The question is which biaxial strain in the (001) plane gives NiSi2 (fluorite) an in-plane stress of 0.97 GPa, within 0.20 GPa. Runs at several settings with PBEsol in VASP 6.6.1 answer it. For reference, the available settings are -1.5, -0.75, +0.75 and +1.5 %, and no others.

The search starts at −0.75 %, with a result of −0.92 GPa. The current value is too low. From physics, more stretching needs more tensile stress, so the search steps to +1.5 %. This gives 2.13 GPa. The last two points define a straight line that meets the target at about +0.64 %. At +0.75 %, the closest available setting, the value is 1.05 GPa. That is close enough to the target of 0.97 GPa, and the search stops here.